**Among crystals of space group P-62m, a crystal with the wanted maximum atomic spin moment**

Among 15 crystals of space group P-62m, we look for one whose maximum atomic spin moment comes to 1.7 μB, with a tolerance of 0.2 μB. We compute the maximum atomic spin moment candidate by candidate, using PBE+U in VASP.

Each candidate's volume per atom is known from earlier calculations. The values are as follows.

\begin{tabular}{lr}
\hline
candidate & volume per atom (Å³) \\
\hline
K3Nb3Co2O12 & 15.8 \\
Ba2Eu3Ge7 & 28.5 \\
SrEuP2 & 28.0 \\
Ba2Eu3Si7 & 25.9 \\
Eu3Rh9Ge2Pb3 & 18.9 \\
Ba3Mn3B2O12 & 12.6 \\
Sr4Mn3F14 & 14.5 \\
Ca4Ni3F14 & 12.4 \\
Rb3Ta3Co2O12 & 15.7 \\
K3V3B2O12 & 12.0 \\
Ba2Sr2Mn3F14 & 15.5 \\
Ba3V3C2O12 & 13.6 \\
Ba4Fe3F14 & 16.3 \\
GdMnP & 18.1 \\
Sr2Ca2Co3F14 & 13.5 \\
\hline
\end{tabular}

To choose the next candidate, I rely on earlier results for crystals of space group P-62m: those with a larger volume per atom mostly have a larger maximum atomic spin moment.

For the first candidate, Rb3Ta3Co2O12, we obtain 2.9 μB. This is above the target, so we pick a crystal with a smaller volume per atom next: Ca4Ni3F14, with a volume per atom of 12.4 Å³. It gives 1.8 μB. That is close enough to 1.7 μB, and the search ends with this crystal.